## Target volume per atom of NiO (rock salt): scan over biaxial strain in the (001) plane

Calculations with rigid-ion Morse in LAMMPS were used to find the biaxial strain in the (001) plane giving NiO (rock salt) a volume per atom of 8.946 Å³, within 0.020 Å³. Runs were possible only at the following settings: -2, -1, 0 and +1 %.

The search began at 0 %, which gave 9.193 Å³. The next setting, -1 %, was chosen on the side indicated by the fact that stretching a crystal usually gives it more volume, as the value so far was too high. It gave 9.073 Å³.

From the last two runs, a linear estimate pointed to about -2.1 %. At -2 %, the nearest setting available, the result was 8.958 Å³. This was within the tolerance, and the search ended after three runs.